For AgAuPd6Sn4 (P-3m1), the lattice parameter a is to be brought to 4.576 Å, within 0.003 Å, by varying the pressure. Calculations with PET-MAD-S 1.6 in UPET supply the values. Results can be obtained at 0, 1.5, 3 and 6 GPa, but not at intermediate settings.

At 0 GPa, the starting point, the result is 4.593 Å. So far the result is too high. It is known that pressure usually shortens the lattice parameters. The search therefore moves to 3 GPa, which gives 4.558 Å.

A linear estimate from the last two results puts the target near 1.5 GPa. The closest setting available, 1.5 GPa, gives 4.575 Å. With the target at 4.576 Å, the result falls within the tolerance. The search therefore stops.